The aim is to identify which of 14 films with (110) faces has an ionisation energy of 4.239 eV, within 0.100 eV. The ionisation energy is calculated for one candidate at a time, using PBEsol in the unnamed code. The mean nearest-neighbour distance of each candidate is known from earlier calculations and is listed below.

```
candidate       crystal structure                     film  mean nearest-neighbour distance (Å)
PbS(110)                rock salt                   18.8 Å                                2.842
LiCl(110)               rock salt                    8.9 Å                                2.428
Mn2As2O7(110)                C2/m                    5.2 Å                                1.765
KNaSe(110)           half-Heusler                   10.3 Å                                2.972
In5Sb2As3(110)                  –  11 Å, Sb at the surface                                2.642
HgTe(110)                       –  12 Å, Te at the surface                                2.775
SiGeO4(110)                C222_1                    5.0 Å                                1.660
HfNiGe(110)          half-Heusler                   12.3 Å                                2.455
HgZnTe2(110)                I-42d                   11.1 Å                                2.644
MgVO3(110)                   Cmcm                   14.0 Å                                1.792
CdSiP2(110)                 I-42d                   10.0 Å                                2.296
BaSe(110)               rock salt                    6.9 Å                                3.207
YSc4InN6(110)                   –   9 Å, In at the surface                                2.215
ZnCN2(110)                  I-42d                   12.4 Å                                1.401
```

Previous calculations on films with (110) faces show a tendency for the ionisation energy to be lower when the mean nearest-neighbour distance is larger. This tendency informs the choice of the next candidate. For HgZnTe2(110), the first crystal considered, the calculation gives 5.004 eV. As the result is too high, a candidate with a larger mean nearest-neighbour distance is taken next. For KNaSe(110) (2.972 Å), the calculation gives 3.852 eV. The straight line through the two latest results reaches the target at a mean nearest-neighbour distance near 2.862 Å. PbS(110), whose mean nearest-neighbour distance of 2.842 Å is the closest among those left, gives 4.257 eV. The value agrees with the target of 4.239 eV within the tolerance, so this crystal is the one being looked for.